The goal is a density of 3.7 g/cm³, with a tolerance of 0.1 g/cm³, among 8 crystals of space group P3m1. We work through them one by one with PBE+D3(BJ)-ATM calculations in the unnamed plane-wave code.

The table gives the mean atomic mass for each candidate, which we have already.

| candidate | mean atomic mass (u) |
|---|---|
| NaLiO2 | 15.5 |
| NaLiSe2 | 47.0 |
| MgZnAsF | 45.9 |
| GaInSeS | 73.9 |
| ZrTiSe2S2 | 60.2 |
| GaAgSeS | 72.2 |
| NaLiS2 | 23.5 |
| NaLiTe2 | 71.3 |

The choice is guided by earlier results for crystals of space group P3m1, in which a higher mean atomic mass mostly came with a higher density.

Let's begin with NaLiS2. Its density is 2.1 g/cm³.

We're under the target, so the next candidate should have a higher mean atomic mass. ZrTiSe2S2 has 60.2 u, and it comes out at 4.7 g/cm³.

Fitting a straight line through the last two results gives a mean atomic mass near 46.1 u. We pick MgZnAsF, at 45.9 u, the nearest one left, and get 3.7 g/cm³.

Since the result is within the tolerance of the target value, this is the crystal we wanted.